## Density across a set of crystals that contain silicon

Which of 11 crystals that contain silicon has a density of 5.842 g/cm³, within 0.300 g/cm³? The density is calculated with PBEsol in VASP, one candidate at a time.

The mean atomic mass of each candidate is already known and is listed below.

| candidate | mean atomic mass (u) |
|---|---|
| Ta6SiGe (Pm-3) | 148 |
| CuAu3Pd2Si3Sb (Pm) | 107 |
| Ti2SiO (Cmmm) | 35 |
| NbWSiC (R3m) | 79 |
| SrAuSi3 (I4mm) | 74 |
| YScSi2O7 (C2/m) | 27 |
| ZrSi3Ge2N8 (Cc) | 31 |
| TaVSi2 (Pmm2) | 72 |
| Ti4Al3Si4Ge (C2) | 38 |
| Co2Ni2Si3Ge (Pm) | 49 |
| MgAg2SiSe4 (I-42m) | 73 |

For crystals that contain silicon, earlier results indicate that the density is mostly higher where the mean atomic mass is higher. The choice of candidates follows this.

The first candidate is Ta6SiGe, with a density of 14.881 g/cm³. This is too high, so a crystal with a lower mean atomic mass is next: Co2Ni2Si3Ge, with a mean atomic mass of 49 u. It gives 6.829 g/cm³. From a straight line through the two latest results, the target corresponds to a mean atomic mass of roughly 37 u. Among the remaining crystals, Ti4Al3Si4Ge (38 u) is closest. Its result is 4.239 g/cm³. After three runs, the search was closed without finding the sought crystal. The results indicate that a match requires mean atomic mass from 38 u to 49 u. None of the candidates not yet computed lies within these bounds. The best result was 6.829 g/cm³, obtained for Co2Ni2Si3Ge.